Using PBEsol in VASP, runs at several settings of strain along [001] under uniaxial stress are made until the uniaxial stress of Mg2Pb (antifluorite) lies within 0.100 GPa of 0.673 GPa. Runs can be done only at -3, -1.5, +1.5 and +3 %.

The first run, at -1.5 %, gives -0.712 GPa.

The value so far is too low. Since more stretching needs more tensile stress, the next setting is +3 %, which gives 1.484 GPa.

By a linear estimate from the last two runs, the target lies near +1.3 %. The closest setting available, +1.5 %, gives 0.721 GPa.

Here the result meets the target of 0.673 GPa within the tolerance, and the search is finished.